Search among films that contain niobium for a target surface energy

Among 13 films that contain niobium, one with a surface energy of 1.659 J/m² (tolerance 0.070 J/m²) is sought. Each candidate is calculated in turn at the SevenNet-l3i5 level in SevenNet 0.13.0. Values of mean nearest-neighbour distance for each candidate, from earlier calculations, are listed below.

| candidate | crystal structure | film | mean nearest-neighbour distance (Å) |
|---|---|---|---|
| HfNbCN(11-20) | P3m1 | 9.3 Å | 2.1625 |
| NbRuO4(010) | Cmmm | 9.9 Å | 2.0035 |
| Ta2NbSi6(001) | C222 | 6.6 Å | 2.6153 |
| TaNbW2Mo2(010) | Amm2 | 9.0 Å | 2.7276 |
| TaNbB2(010) | Amm2 | 9.8 Å | 2.1253 |
| TaNbC2(11-20) | P-6m2 | 6.1 Å | 2.1599 |
| LiNbO3(11-20) | R3c | 5.2 Å | 1.8818 |
| NbNO(100) | I4_1md | 3.9 Å | 1.9493 |
| TaNb(110) | CsCl type | 11.6 Å | 2.7830 |
| TaNb3N4(11-20) | P-6m2 | 4.5 Å | 2.0674 |
| TaNbO5(100) | Pmn2_1 | 5.8 Å | 1.8772 |
| NbVO5(100) | Pmn2_1 | 9.3 Å | 1.7672 |
| Nb2CN(10-10) | P-3m1 | 5.2 Å | 2.1376 |

Earlier results for films that contain niobium show that those with a larger mean nearest-neighbour distance mostly have a higher surface energy. This guides the choice of candidates.

The search starts with TaNbW2Mo2(010), which gives 2.420 J/m². Above target. Next is Ta2NbSi6(001), with a smaller mean nearest-neighbour distance (2.6153 Å). Result: 1.729 J/m². With 1.729 J/m², Ta2NbSi6(001) meets the target. No further candidates are calculated.